For PdGe (Pnma), the share of Ge replaced by Si is sought at which the lattice parameter b comes to 3.5051 Å (within 0.0070 Å). The runs use PBEsol in GPAW. Only the settings 0, 25, 50, 75 and 100 % are available for runs.

A first run at 50 % yields 3.4800 Å.
The value is below the target, but one run cannot show the direction. At 25 % the result is 3.4913 Å.
Not far enough yet. At 0 %, further in the same direction, the result is 3.5271 Å.
Neither 0 % nor 25 %, which are neighbours, gives a result within the tolerance of the target, although 3.5051 Å lies between their results. The best is 25 % at 3.4913 Å. Interpolating linearly gives about 15 % for the target.